The question considered here is which strain along [001] under uniaxial stress gives KLiTe (P4/nmm) a mean nearest-neighbour distance of 3.0997 Å, to within 0.0010 Å. It is answered with vdW-DF-cx calculations carried out in SIESTA. The set of settings at which calculations were possible is limited to -1, 0, +1 and +2 %.

The search begins at 0 %, where the value obtained is 3.0885 Å. Given that the present result is too low, and given that stretching a crystal usually moves its atoms apart, the appropriate next setting is +2 %. It gives 3.1026 Å. Between 0 % and +2 % the value passes through the target. A calculation at +1 %, inside this range, gives 3.0978 Å. Between the adjacent settings +1 % and +2 % the result passes the target of 3.0997 Å, but neither lies within the tolerance. The nearest result is that of +1 %, namely 3.0978 Å. By linear interpolation, the target would be reached at about +1.4 %.